## Matching a target minimum direct gap within films that contain tellurium

Candidates from 15 films that contain tellurium are calculated one by one with PBEsol in Quantum ESPRESSO until one has a minimum direct gap of 0.80 eV within 0.06 eV. The mean nearest-neighbour distance of each candidate, known from earlier calculations, is listed below.

| candidate | crystal structure | film | mean nearest-neighbour distance (Å) |
|---|---|---|---|
| CdHgTeS(11-20) | P3m1 | 4.4 Å | 2.52 |
| Sc2GeTe4(100) | I-4m2 | 5.8 Å | 2.76 |
| Cd5Te4S(11-20) | R3m | 6.8 Å | 2.69 |
| Pb4TeSe2S(100) | I4/mmm | 15.4 Å | 2.92 |
| GaAgTe2(110) | I-42d | 11.1 Å | 2.63 |
| Zn5Te3Se2(11-20) | R3m | 4.2 Å | 2.47 |
| GePb4Te4Se(11-20) | R3m | 6.6 Å | 2.84 |
| CdHg4Te5(11-20) | R3m | 6.9 Å | 2.78 |
| ZnCdTe2(110) | I-42d | 6.7 Å | 2.63 |
| Cd2Hg3Te3Se2(100) | Imm2 | 6.8 Å | 2.69 |
| Cd4HgTe5(100) | Imm2 | 9.2 Å | 2.77 |
| HgTe(110) | zinc blende | 13.8 Å | 2.77 |
| SrTe(110) | rock salt | 7.0 Å | 3.25 |
| LiScTe2(11-20) | R3m | 4.6 Å | 2.75 |
| CdTe(10-10) | wurtzite | 7.9 Å | 2.75 |

Previous results for films that contain tellurium link a larger mean nearest-neighbour distance mostly to a smaller minimum direct gap, and the choice is based on this.

1. The search begins with LiScTe2(11-20), with a minimum direct gap of 1.67 eV.
2. Since the result is too high, we turn to a larger mean nearest-neighbour distance and take Pb4TeSe2S(100) (2.92 Å). It gives 0.30 eV.
3. A straight line through the last two results puts the target at a mean nearest-neighbour distance of about 2.86 Å. Of those left, GePb4Te4Se(11-20) (2.84 Å) comes nearest and gives 0.53 eV.
4. Since the result is too low, we turn to a smaller mean nearest-neighbour distance and take Sc2GeTe4(100) (2.76 Å). It gives 1.11 eV.
5. A straight line through the last two points gives a mean nearest-neighbour distance of about 2.80 Å. We take CdHg4Te5(11-20), whose mean nearest-neighbour distance of 2.78 Å is nearest among those left, and obtain 0.84 eV.

This crystal matches the target of 0.80 eV within tolerance and is the one sought, found after five runs.